The Fermi velocity of Os (hcp) should come to 7.73 ×10⁵ m/s, within 0.01 ×10⁵ m/s. The question is which biaxial strain in the (0001) plane achieves this, and PBEsol calculations in SIESTA 5.4.2 settle it. The calculations could be run only at 0, +0.75, +1.5 and +2.25 %.

We start at 0 %. The result is 7.99 ×10⁵ m/s. Starting at one end of the range gave a value above the target. The search can now only go in one direction. It continues with +0.75 %. The result there is 7.91 ×10⁵ m/s. Following a straight line through the last two points leads to about +2.44 %. The nearest setting on offer is +2.25 %, and it yields 7.73 ×10⁵ m/s. This meets the target closely enough, and the search ends.